**Finding the biaxial strain in the (10-10) plane that sets the mean nearest-neighbour distance of AlGa2SbAs2 (P3m1)**

This search looks for the biaxial strain in the (10-10) plane at which the mean nearest-neighbour distance of AlGa2SbAs2 (P3m1) comes to 2.4947 Å, within 0.0020 Å. Each run uses PBEsol in VASP. Only the values 0, +1, +2 and +3 % can be sampled in the calculations.

We start at 0 %. The result is 2.4830 Å. The value is too low at this point. We moved to +1 %, since stretching a crystal usually moves its atoms apart. The new value is 2.4950 Å. This meets the target of 2.4947 Å within the tolerance. The search ends. Between the runs, an interpolation puts the exact value of 2.4947 Å at about +0.97 %.